Finding the biaxial strain in the (0001) plane that gives MgAl2Se2S2 (R-3m) the right minimum direct gap

To settle which biaxial strain in the (0001) plane yields a minimum direct gap of 3.585 eV for MgAl2Se2S2 (R-3m), within 0.010 eV, a series of HSE06 calculations was run in VASP 6.6.1. The structures themselves were not optimized in this step but had already been relaxed with PBE+D3(BJ). Runs are available at -2.4, -1.6, -0.8 and 0 % and at no other settings.

The search begins at 0 %, where the result is 3.420 eV. The search began at the edge of the range, where the result turned out too low. That narrowed the options to settings on one side only, and the following run, with -0.8 %, gives 3.505 eV. On a linear estimate, the target lies at about -1.55 %. The nearest setting that can be used is -1.6 %, and it gives 3.584 eV. That is within the tolerance, so the search ends there, after three runs.

For reference, all of these runs are collected here in the sequence in which they were made.

| strain (%) | minimum direct gap (eV) |
|---|---|
| 0 | 3.420 |
| -0.8 | 3.505 |
| -1.6 | 3.584 |